**Biaxial strain in the (0001) plane required for a target density in Ru3SiGe4 (P3m1)**

For Ru3SiGe4 (P3m1), the biaxial strain in the (0001) plane is sought at which the density equals 7.482 g/cm³ to within 0.009 g/cm³. The runs are done with r2SCAN in GPAW 26.7.0. The available settings are limited to -2.25, -1.5, -0.75 and 0 %.

The first run, at -0.75 %, gives 7.372 g/cm³.

It is known that stretching a crystal usually lowers its density. The value so far being too low, -1.5 % was chosen next and gave 7.430 g/cm³.

A linear estimate points to roughly -2.17 %, so the next run is at the nearest setting, -2.25 %. It gives 7.486 g/cm³.

This meets the target of 7.482 g/cm³ within the tolerance, and the search stops after three runs.

All runs are listed below in the order in which they were carried out.

```
strain (%)  density (g/cm³)
-0.75                 7.372
-1.5                  7.430
-2.25                 7.486
```